At which biaxial strain in the (001) plane does the mean nearest-neighbour distance of GdGa8Ru4 (I4/mmm) reach 2.5950 Å, within 0.0030 Å? To answer this, we ran PBEsol calculations in VASP 6.6.1. We only have calculations at -1.5, 0, +1.5 and +3 %, so those are the settings to choose from.

We start at 0 %, which gives 2.6157 Å.

The value so far is too high. Since stretching a crystal usually moves its atoms apart, the next setting to try is −1.5 %, which gives 2.5962 Å. That counts as a match for the target, and the search ends here after two runs.